Task: among 14 crystals that contain indium, find one with a mean nearest-neighbour distance of 2.18 Å, within 0.03 Å. I compute one candidate at a time, using PET-MAD-S 1.6 in UPET.

The table gives the known mean atomic mass of every candidate.

```
candidate	mean atomic mass (u)
In3Cd2Ag3 (P-6m2)	111.61
GaIn2AsP2 (Cm)	72.71
AlGa2InP4 (P3m1)	50.64
InAg (WC type)	111.34
InNi2Sb (Pmn2_1)	88.49
In7Sn (P-6m2)	115.31
Y3Ga2InN6 (Cm)	50.42
ScInN2 (R3m)	46.95
In4SeSO4 (Pmmm)	63.43
InCu2Ag (P3m1)	87.45
GaIn2BiSb2 (Cm)	125.31
MgInB2C2 (Pmm2)	30.79
AlIn2SbAs2 (Imm2)	88.04
YSc2InAs4 (I4/mmm)	74.17
```

My choice follows earlier results for crystals that contain indium, in which the mean nearest-neighbour distance is mostly larger where the mean atomic mass is higher.

1. First candidate: MgInB2C2. Result: 1.91 Å.
2. Below target. The next choice is AlGa2InP4, with a higher mean atomic mass of 50.64 u, giving 2.39 Å.
3. Linear estimate: the target lies near a mean atomic mass of 41.96 u. The closest remaining candidate is ScInN2 (46.95 u), which gives 2.12 Å.
4. Too low a result was obtained, and the next candidate, Y3Ga2InN6, was picked for its higher mean atomic mass of 50.42 u. Its result is 2.19 Å.

This is the crystal I was looking for.